**Search among crystals that contain tungsten for a target elastic constant C12**

The task is to find which of 14 crystals that contain tungsten has an elastic constant C12 of 62.6 GPa, within 1.0 GPa. The elastic constant C12 is calculated for one candidate at a time with PBE+D3(BJ) in the unnamed code. Values of formation energy for each candidate, from earlier calculations, are listed below.

| candidate | formation energy (eV/atom) |
|---|---|
| WSeS (P-6m2) | −0.7492 |
| ReW3Se8 (P-6m2) | −0.4400 |
| WPI (P6_3mc) | 0.0071 |
| TaWSe3S (P3m1) | −0.7767 |
| WTeS (P6_3mc) | −0.4625 |
| Nb2W2Se7S (P3m1) | −0.7342 |
| ZrWS4 (P-3m1) | −1.1321 |
| WTeSe (P-6m2) | −0.2854 |
| WTeS (P-6m2) | −0.4370 |
| NbWTe2S2 (P-6m2) | −0.6228 |
| W2Mo2TeSe7 (P3m1) | −0.5571 |
| TaWS4 (P-3m1) | −1.0561 |
| ReWTeS3 (P3m1) | −0.5289 |
| NbWTe2S2 (P3m1) | −0.6158 |

Among crystals that contain tungsten, a higher formation energy has mostly been found together with a lower elastic constant C12 in earlier results. This trend is used to select candidates.

Starting with W2Mo2TeSe7, the result is 37.3 GPa. Too low. Moving to a lower formation energy, the next run is ZrWS4 (formation energy −1.1321 eV/atom), with a result of 67.7 GPa. From a straight line through the two most recent results, the target lies at a formation energy of about −1.0356 eV/atom. The next run is therefore TaWS4 (formation energy −1.0561 eV/atom), giving 62.9 GPa. With this result the target of 62.6 GPa is met. This is the crystal sought.